Selecting among crystals of space group Pmn2_1 by degree of spin polarisation near the Fermi level

Among 9 crystals of space group Pmn2_1, one is to be found whose degree of spin polarisation near the Fermi level equals 13 % within a tolerance of 2 %. The candidates are calculated one after another, with PBEsol in the unnamed code.

The table below lists the volume per atom of the candidates, taken from earlier calculations.

\begin{tabular}{lr}
\hline
candidate & volume per atom (Å³) \\
\hline
MnFeB2 & 7.9 \\
FeRuTeC & 14.7 \\
FeCoB2 & 7.6 \\
NbMnGa2 & 14.5 \\
ScVSn2 & 20.6 \\
MnCoTeC & 13.6 \\
MnCoSeC & 12.0 \\
FeRuCS & 10.7 \\
MnFeP2 & 11.0 \\
\hline
\end{tabular}

Among crystals of space group Pmn2_1, a larger volume per atom has mostly been found to go with a lower degree of spin polarisation near the Fermi level. The choice of candidates is guided accordingly. The first candidate is FeCoB2, and its degree of spin polarisation near the Fermi level is found to be 68 %. Since the result exceeds the target, the next candidate should have a larger volume per atom. FeRuTeC is chosen (14.7 Å³), and 36 % is obtained. If the last two results are joined by a straight line, the target corresponds to a volume per atom of roughly 19.8 Å³. Among those not yet calculated, ScVSn2 (20.6 Å³) is nearest, and the result is 13 %. The crystal sought has thus been found, after three runs.